Strain along [0001] under uniaxial stress needed to reach a target transverse strain for Al8Sb3As3P2 (P3m1)

Goal: find the strain along [0001] under uniaxial stress at which Al8Sb3As3P2 (P3m1) has a transverse strain of 0.3 % within 0.1 %, using r2SCAN calculations in VASP. At settings other than -2.4, -1.2, +1.2 and +2.4 %, no runs can be done.

The search begins at +2.4 %, with a result of -0.4 %. The value so far is too low. Since a crystal that is stretched in one direction usually shrinks across it, the next run moves to +1.2 %, which gives -0.2 %. Not yet far enough. At -1.2 %, further along, the value is 0.2 %. The target of 0.3 % is met within the tolerance, and the search is complete after three runs.